# Which strain along [0001] under uniaxial stress gives AlIn2N3 (P3m1) the band gap I want

The question here is which strain along [0001] under uniaxial stress gives AlIn2N3 (P3m1) a band gap of 0.267 eV, within 0.005 eV. I calculated it with LDA in Quantum ESPRESSO. Before these calculations, the structures had been relaxed with r2SCAN. Runs are possible at 0, +0.5, +1 and +1.5 % and at no other settings.

I began with +0.5 % and got 0.303 eV.

Since the result is too high and I could not yet tell which way to move, I tried +1 %: 0.268 eV. The target of 0.267 eV is met within the tolerance, and the search stops.